At what strain along [100] under uniaxial stress is the volume per atom of Zr2HfCo6Si6 (C2/m) equal to 13.52 Å³, within 0.01 Å³? PBE calculations in VASP 6.6.1 give the answer. Calculations can be done at -1.5, -0.75, 0, +0.75 and +1.5 % and at no other setting.

First run: 0 %, result 13.47 Å³. The current value is too low. It is known that stretching a crystal usually gives it more volume. This points to +1.5 %, and the run there gives 13.57 Å³. By a straight line through the last two points, the target lies at about +0.75 %. +0.75 % is the nearest setting and gives 13.52 Å³. The result lies within the tolerance, so no further run is needed.